We want to know at which biaxial strain in the (0001) plane the mean nearest-neighbour distance of Cd2SeS (P3m1) comes to 2.5602 Å, allowing 0.0009 Å either way. PBEsol calculations in VASP will tell us. The available runs cover 0, +0.75, +1.5 and +2.25 %, and no other settings.

Starting at 0 %, we obtain 2.5546 Å.

The current value is too low. We know that stretching a crystal usually moves its atoms apart. That points to +0.75 % as the next setting, and it gives 2.5608 Å. This is within the tolerance, so the search ends here.